The goal is a density of 7.687 g/cm³ for SnPb4Se2S3 (I4/mmm), within 0.020 g/cm³, by adjusting the pressure. The runs below were done with PBEsol in VASP 6.6.1. The set of settings is fixed at 0, 1, 2 and 4 GPa, and runs outside that set are not possible.

The first calculation is at 0 GPa and yields 7.552 g/cm³. Here it helps to recall that pressure raises the density. The value is currently too low, so the next run uses 2 GPa and gives 7.806 g/cm³. Fitting a straight line to the last two runs gives roughly 1.1 GPa. Taking the nearest available setting, 1 GPa, the result is 7.683 g/cm³. That falls within the tolerance around the target, which ends the search.